For K2AuAs (Cmcm), the biaxial strain in the (001) plane required for a minimum direct gap of 2.389 eV within 0.006 eV is located by successive GLLB-SC runs in GPAW. Structural relaxation was performed with PBEsol before the property calculations. Calculations are available only at the following settings: -2, -1, 0, +1 and +2 %.

The first setting, −1 %, yields 2.322 eV. The result is below the target. A single run does not indicate the direction, so −2 % is tested next, giving 2.290 eV. The linear estimate is +1.1 %. The nearest setting, +1 %, is calculated next and gives 2.386 eV. With this result inside the tolerance, the search concludes after three runs.

The table below lists every run in the sequence in which it was carried out.

| strain (%) | minimum direct gap (eV) |
|---|---|
| −1 | 2.322 |
| −2 | 2.290 |
| 1 | 2.386 |